**Ti3V2CN4 (R3m): pressure required for a given lattice parameter a**

We look for the pressure at which Ti3V2CN4 (R3m) has a lattice parameter a of 2.9105 Å, within 0.0020 Å. The runs use PBEsol in VASP. Admissible settings: 0, 3, 6, 9 and 12 GPa. No intermediate values can be computed.

First run: 0 GPa, result 2.9463 Å.

The current result is too high. It is known that pressure usually shortens the lattice parameters. The search therefore moves to 3 GPa, which yields 2.9369 Å.

From the last two runs, a straight line puts the target near 11.4 GPa. Taking the closest setting, 12 GPa, gives 2.9110 Å.

The tolerance is met, so no further run is needed.

The complete sequence of runs is given in the following table.

| pressure (GPa) | a (Å) |
|---|---|
| 0 | 2.9463 |
| 3 | 2.9369 |
| 12 | 2.9110 |